The task was to find which of 10 crystals that contain aluminium had a band gap of 1.5 eV, within 0.1 eV. The band gap was calculated with PBE+D3(BJ) in GPAW for one candidate at a time. From earlier calculations, the mean nearest-neighbour distance of every candidate was already known. These values are listed below.

| candidate | mean nearest-neighbour distance (Å) |
|---|---|
| AlGa3Sb4 (P3m1) | 2.653 |
| AlCuI4 (C2/m) | 2.761 |
| AlGaIn2O6 (R3) | 1.988 |
| AlGaTeSe2 (R3m) | 2.599 |
| AlBiS3 (P3m1) | 2.431 |
| AlCuBr2Cl2 (Cm) | 2.408 |
| AlB3Sb4 (P-6m2) | 2.343 |
| Li3AlGaInO6 (Cm) | 2.012 |
| AlCuI3Br (Cm) | 2.654 |
| AlBSbAs (R3m) | 2.229 |

For crystals that contain aluminium, earlier results had shown that a larger mean nearest-neighbour distance mostly went with a smaller band gap. The next candidate was chosen with this in mind.

The search began with AlCuI4. Its band gap came out as 0.4 eV. The value was too low. The next candidate therefore had a smaller mean nearest-neighbour distance: AlBiS3, with 2.431 Å, which gave 1.5 eV. This identified the crystal that had been sought, so no more candidates were checked.